### Target density within crystals of space group I4/mmm that contain copper

Among 11 crystals of space group I4/mmm that contain copper, the search looks for a density of 7.5 g/cm³, within 0.2 g/cm³. Each candidate is calculated in turn with PBE in VASP 6.6.1.

Known mean atomic masses of the candidates:

| candidate | mean atomic mass (u) |
|---|---|
| LaAl8Cu4 | 47 |
| Mn2CuO3 | 37 |
| Co2NiCu | 60 |
| Hf2Cu | 140 |
| In5Cu2 | 100 |
| Cu3AuCl4 | 66 |
| Al3Cu | 36 |
| ScAl8Cu4 | 40 |
| Cu3AuBr4 | 88 |
| Cs2InCuBr6 | 92 |
| YAl8Cu4 | 43 |

Earlier results for crystals of space group I4/mmm that contain copper show that those with a higher mean atomic mass mostly have a higher density. This guides the choice here.

Calculated first, Hf2Cu has a density of 12.4 g/cm³.

That is too high, so a crystal with a lower mean atomic mass is next: Cu3AuCl4, at 66 u. It gives 5.9 g/cm³.

The last two results, on a straight line, call for a mean atomic mass near 84 u. Cu3AuBr4 comes closest with 88 u and gives 6.9 g/cm³.

Joining the last two results by a straight line points to a mean atomic mass of about 101 u. Among the rest, In5Cu2, at 100 u, is closest. Its result is 7.6 g/cm³.

With this result the search is complete: this crystal meets 7.5 g/cm³.